Ba2YNbO6 (Fm-3m): finding the biaxial strain in the (001) plane that gives the wanted band gap

At what biaxial strain in the (001) plane does the band gap of Ba2YNbO6 (Fm-3m) reach 3.460 eV, within 0.008 eV? We answer this with r2SCAN calculations in VASP. Only a fixed set of settings can be run: 0, +0.8, +1.6 and +2.4 %.

The first run, at 0 %, gives 3.523 eV.

Since the first setting was at the end of the list and gave a value that is too high, the remaining settings all lie on one side. We take +1.6 %. The result is 3.407 eV.

A straight line through the last two points meets the target at roughly +0.87 %. So we try +0.8 % next. The result is 3.463 eV.

That is within the tolerance, so the search stops here.